This entry looks for the pressure at which MoS2 (P6_3/mmc) has a lattice parameter a of 3.11 Å, within 0.01 Å. The runs use PBE+D3(BJ) in GPAW. The settings that can be computed are 0, 2, 4 and 8 GPa.

The search starts at 2 GPa. The result there is 3.13 Å.

The value so far is too high. It is known that pressure usually shortens the lattice parameters. The next setting is therefore 4 GPa. It gives 3.11 Å. This is within the tolerance of the target. The search ends.